This entry searches 11 films that contain zinc for a surface energy of 0.98 J/m². A deviation of 0.01 J/m² is accepted. Each candidate is calculated in turn with Stillinger-Weber in LAMMPS.

The mean nearest-neighbour distance of every candidate is known from earlier calculations. It is listed below.

```
candidate           crystal structure    film  mean nearest-neighbour distance (Å)
ZnCd2Hg3Te3S3(010)                 Cm  13.0 Å                                 2.53
Zn4CdS5(11-20)                    R3m   7.7 Å                                 2.35
Zn4CdTe4S(100)                   Imm2   8.7 Å                                 2.55
Zn3Se2S(100)                   Cmc2_1  17.6 Å                                 2.39
Zn4SeS3(010)                       Cm   9.6 Å                                 2.36
Zn2CdS3(100)                   Cmc2_1   5.9 Å                                 2.37
Zn5TeSe2S2(11-20)                 R3m   8.1 Å                                 2.41
Zn2Cd2SeS3(11-20)                 R3m  10.0 Å                                 2.43
Zn2Cd3Se3S2(010)                   Cm   8.3 Å                                 2.45
Zn5Te3Se2(11-20)                  R3m   8.4 Å                                 2.54
ZnHgS2(11-20)                     R3m   7.9 Å                                 2.39
```

This search draws on earlier results for films that contain zinc. In those, the surface energy was mostly lower when the mean nearest-neighbour distance was larger. The next candidate is chosen accordingly.

The first candidate is Zn5TeSe2S2(11-20). Its surface energy comes out as 0.90 J/m².

The value is too low. The search moves to a smaller mean nearest-neighbour distance. For Zn2CdS3(100), with 2.37 Å, the result is 1.13 J/m².

The value is too high. The search moves to a larger mean nearest-neighbour distance. For Zn3Se2S(100), with 2.39 Å, the result is 0.98 J/m².

This is the crystal sought. The search stops after three runs.